To find a crystal with a maximum atomic spin moment of 3.6 μB within 0.2 μB among 10 crystals that contain germanium, candidates are calculated one after another with PBE+U in VASP 6.6.1.

The following table collects the volume per atom of each candidate from earlier calculations.

| candidate | structure | volume per atom (Å³) |
|---|---|---|
| Ca2Eu2In3Ge4 | C2/m | 25.94 |
| SrCr2Ge2O8 | P-3 | 16.17 |
| EuCu2GeS4 | P3_121 | 21.10 |
| V2GeO4 | I2_12_12_1 | 11.45 |
| GdCo6Ge6 | Cmcm | 13.70 |
| MnTl6Ge2F18 | P-3m1 | 19.94 |
| FeHgGe2O6 | C222 | 17.39 |
| VCoGeO4 | Pnma | 11.84 |
| YFeGeO5 | P1 | 12.88 |
| NaNiGe2O6 | C2/c | 12.04 |

Earlier results for crystals that contain germanium show that those with a larger volume per atom mostly have a larger maximum atomic spin moment, and this guides the choice of candidates.

For NaNiGe2O6, the first candidate, the result is 1.6 μB. A value that is too low calls for a larger volume per atom, so FeHgGe2O6, whose volume per atom is 17.39 Å³, is calculated next, giving 3.7 μB. This crystal meets the target of 3.6 μB, so the search ends after two runs.